The density of NiSnPF (P4/mmm) as a function of pressure

I sought the pressure at which the density of NiSnPF (P4/mmm) comes to 6.220 g/cm³ with a tolerance of 0.040 g/cm³, running PET-OMat-S calculations in UPET 0.3.1 at several settings. Calculations are available only at the following settings: 0, 4, 8 and 12 GPa.

I started the search at 0 GPa, where the value comes out as 5.422 g/cm³. The search has so far produced a value that is too low. As pressure raises the density, the setting to try next is 8 GPa. Its result is 6.007 g/cm³. The straight line through the previous two results meets the target near 10.9 GPa. I chose 12 GPa as the closest setting and obtained 6.232 g/cm³. That is close enough to 6.220 g/cm³, and the search is complete.